Finding the thickness of a film with (110) faces that gives InP (zinc blende) a chosen ionisation energy

The thickness of a film with (110) faces is varied for InP (zinc blende). The aim is an ionisation energy of 5.401 eV, with a tolerance of 0.006 eV. The unnamed code computes each run with r2SCAN. Only the following settings can be computed: 4.2, 8.4, 12.6 and 16.9 Å.

A run at 12.6 Å comes first. It returns 5.416 eV. The result exceeds the target. We need a second point to see the trend. At 8.4 Å, the value is 5.459 eV. The step made things worse. We go the other way, to 16.9 Å. This gives 5.402 eV. The target of 5.401 eV is met within the tolerance. The search stops here.